This record asks which of 13 crystals of four elements has a minimum direct gap of 4.236 eV, to within 0.200 eV. The minimum direct gap is calculated for one candidate at a time with rSCAN in VASP. Structures were taken as relaxed with PBE prior to the calculations reported here. Each candidate's mean atomic mass, known in advance, is as follows.

```
candidate           mean atomic mass (u)
Al2In2BN5 (R3m)                       36
AlGaIn2As4 (Pm)                       78
Al6Sb3AsP2 (Cm)                       55
AlGa2Sb2As (Imm2)                     81
LaScAl2O6 (Imm2)                      33
BaTiAl2O6 (P4/mmm)                    34
Na5SrCaP3 (I-4m2)                     34
YAl2InO6 (R32)                        35
BaZr2PbO6 (Amm2)                      62
AlGaSbP (R3m)                         62
Al2GaInO6 (P-6m2)                     33
Al2Ga3Sb3As2 (R3m)                    78
Al3In2Sb4As (Imm2)                    87
```

Among crystals of four elements, a higher mean atomic mass has mostly gone with a smaller minimum direct gap in earlier results. The search used this as a guide.

A first calculation for Na5SrCaP3 returns 1.238 eV. With the result too low, the next choice is LaScAl2O6, which has a lower mean atomic mass (33 u). The calculation gives 4.197 eV. The search ends with this crystal, whose result is within the tolerance.